Which strain along [110] under uniaxial stress brings the mean nearest-neighbour distance of Nb2MnO6 (P4_2/mnm) to a set value

The question is which strain along [110] under uniaxial stress gives Nb2MnO6 (P4_2/mnm) a mean nearest-neighbour distance of 2.0020 Å, to within 0.0004 Å, and it is answered by PBEsol calculations in Quantum ESPRESSO. Here the available settings are -1.6, -0.8, 0, +0.8 and +1.6 %, and results exist for no others.

Starting at -0.8 %, the result is 1.9908 Å.

The result up to now is too low. It is known that stretching a crystal usually moves its atoms apart, so the setting should be changed in that sense, and we therefore try +0.8 %, obtaining 2.0012 Å.

The direction was right, but the step was too small. Going on to +1.6 % yields 2.0023 Å.

Since this lies within the tolerance of the target value, we stop here, having made three runs in total.